### On the work function of films with (100) faces that contain aluminium and the search for a target value

To identify which of 10 films with (100) faces that contain aluminium has a work function of 3.7 eV within 0.1 eV, we compute the work function of individual candidates sequentially with PBEsol in GPAW. Earlier calculations provide the mean nearest-neighbour distance for every candidate, as summarised in the following table.

| candidate | crystal structure | film | mean nearest-neighbour distance (Å) |
|---|---|---|---|
| BaAl4(100) | I4/mmm | 6.8 Å | 2.8504 |
| AlIn2Cu3SeO5(100) | – | 14 Å, Se at the surface | 1.9423 |
| ScVAlAs(100) | Pmn2_1 | 3.7 Å | 2.5367 |
| AlBP2(100) | C2/m | 5.9 Å | 1.9995 |
| Al4CuRh(100) | I422 | 6.0 Å | 2.4630 |
| Al5Ag(100) | C2/m | 7.0 Å | 2.8322 |
| VAl3(100) | I4/mmm | 3.7 Å | 2.6350 |
| ZnAl4Ni(100) | I422 | 15.1 Å | 2.4592 |
| Al2InAg3(100) | – | 7 Å, Al at the surface | 2.8153 |
| YAlSi(100) | Cmcm | 6.0 Å | 2.6934 |

As earlier results for films with (100) faces that contain aluminium show, candidates whose mean nearest-neighbour distance is larger usually have a work function that is smaller. The search is steered by this trend.

We begin with ZnAl4Ni(100), for which the work function comes out as 4.3 eV.

This result is too high, so a crystal with a larger mean nearest-neighbour distance is chosen next: BaAl4(100), with a mean nearest-neighbour distance of 2.8504 Å. It gives 3.7 eV.

This identifies the crystal sought, and no further candidates need to be examined.